The task is to find, among 12 films with (001) faces that contain nickel, one with a density of states near the Fermi level within 0.05 states/eV per atom of 1.67 states/eV per atom. Each candidate requires a separate PBE calculation in GPAW. Values of mean nearest-neighbour distance for the candidates, from earlier calculations:

```
candidate        crystal structure                     film  mean nearest-neighbour distance (Å)
NiRh2(001)                       –  12 Å, Ni at the surface                               2.5902
NiPd2IrGe2(001)              P-4m2                   19.3 Å                               2.4830
AlNi3Si2(001)                    –   8 Å, Al at the surface                               2.2858
Fe2Ni(001)                  I4/mmm                   22.2 Å                               2.4974
NiGe(001)                     Pnma                   11.7 Å                               2.3612
AlNi(001)                    P2_13                   11.6 Å                               2.4151
Ga2Ni3Sn2(001)                C2/m                   14.7 Å                               2.4638
Hf3Ti2Ni5(001)                   –  10 Å, Ti at the surface                               2.5178
Fe4Ni(001)                       –   7 Å, Fe at the surface                               2.4513
NiIrRu2Ge2(001)              P-4m2                   12.5 Å                               2.5239
Ni(001)                        fcc                    5.3 Å                               2.4518
Co3Ni2Si10(001)               C2/m                    8.1 Å                               2.3009
```

In earlier results for films with (001) faces that contain nickel, the density of states near the Fermi level mostly rises with the mean nearest-neighbour distance: a larger mean nearest-neighbour distance goes with a higher density of states near the Fermi level. The candidates are chosen accordingly.

Starting with Hf3Ti2Ni5(001), the calculated density of states near the Fermi level is 0.97 states/eV per atom. Since the value lies below the target, NiRh2(001) is chosen for its larger mean nearest-neighbour distance of 2.5902 Å. It yields 1.65 states/eV per atom. The tolerance is met, and this crystal is the one looked for. The search took two runs.